## Finding a match in mean nearest-neighbour distance among crystals that contain fluorine

I wanted one of 15 crystals that contain fluorine with a mean nearest-neighbour distance of 2.4151 Å, within 0.0300 Å. The candidates were calculated one by one with LAK in VASP. The mean atomic mass is already known for every candidate:

```
candidate,mean atomic mass (u)
RbF (rock salt),52
CsGeF3 (R3c),53
LaOF (P4/nmm),58
PbF2 (fluorite),82
BaZnPF (P4/nmm),63
CsF (rock salt),76
Li4ClF3 (Pm-3m),15
CsMgF3 (cubic perovskite),43
CsKSiF6 (F-43m),35
RbMgF3 (cubic perovskite),33
RbCaF3 (cubic perovskite),37
MgBrF (P6_3/mmc),41
KSrGeO3F (P-6m2),38
KMgF3 (cubic perovskite),24
K2CrF6 (Fm-3m),27
```

Looking at earlier results for crystals that contain fluorine, those with a higher mean atomic mass tend to have a larger mean nearest-neighbour distance. I used that to pick candidates. KMgF3 comes first, at 2.1448 Å. Since the result is below the target, I picked a crystal with a higher mean atomic mass, MgBrF with 41 u, and got 2.1284 Å. MgBrF went in the opposite direction to what the mean atomic mass suggested, so the mean atomic mass is only a rough guide. Since the result is below the target, I picked a crystal with a higher mean atomic mass, BaZnPF with 63 u, and got 2.5783 Å. The linear estimate from the last two results is a mean atomic mass of about 55 u. CsGeF3 comes closest among those left, with 53 u, and gives 2.1138 Å. Drawing a straight line through the previous two points, the target should be near a mean atomic mass of 59 u. The nearest remaining candidate is LaOF, at 58 u, which gives 2.4016 Å. This crystal fits 2.4151 Å, which means the search is over after five runs.